Biaxial strain in the (001) plane as a means of setting the static permittivity of SiGeO4 (Cmmm)

The aim is to find the biaxial strain in the (001) plane that brings the static permittivity of SiGeO4 (Cmmm) to 14.98 with a tolerance of 0.20. Calculations are carried out at the LDA level in the unnamed plane-wave code. The settings considered here are limited to -1.5, 0, +1.5 and +3 %.

At 0 %, the first run returns 11.82.

With the result too low and only one point available, the trend cannot be inferred, so we also calculate at +1.5 %, obtaining 12.90.

Although the last step approached the target, it fell short, so a run further on, at +3 %, is made. This yields 14.84.

As this matches 14.98 within the tolerance, the procedure is complete after three runs.

The runs described above are listed below in the order in which they were carried out.

```
strain (%)	static relative permittivity
0	11.82
1.5	12.90
3	14.84
```